### Pressure as a means of setting the band gap of Zn2SeS (P3m1)

For Zn2SeS (P3m1), the question is which pressure brings the band gap to 1.557 eV, within 0.005 eV. This is answered by calculations with PBEsol in VASP 6.6.1. Runs are limited to 0, 0.5, 1, 1.5 and 2 GPa, and no intermediate settings are available.

The first run, at 1.5 GPa, gives 1.536 eV. The value falls short of the target. Since one run alone does not indicate the direction, we try 0.5 GPa next and obtain 1.487 eV. A straight line through the last two runs reaches the target at about 1.93 GPa. The nearest available setting is 2 GPa, which gives 1.560 eV. This agrees with the target of 1.557 eV within the tolerance, and the search ends after three runs.